Using PBE in VASP, we search for the pressure at which the mean nearest-neighbour distance of Si2GeO6 (C222) equals 1.6216 Å within 0.0010 Å. In this exercise, calculations are limited to 0, 3, 6 and 12 GPa.

We start at 0 GPa and get 1.6375 Å. The current value is too high. We know that pressure usually brings the atoms closer together. That points to 3 GPa as the next setting, and it gives 1.6289 Å. Drawing a straight line through the last two results, we expect the target at about 5.5 GPa. We run at the closest available setting, 6 GPa, and get 1.6214 Å. This lies within the tolerance of the target, so no further runs are needed.

The table gives the complete set of runs described above, from first to last.

| pressure (GPa) | mean nearest-neighbour distance (Å) |
|---|---|
| 0 | 1.6375 |
| 3 | 1.6289 |
| 6 | 1.6214 |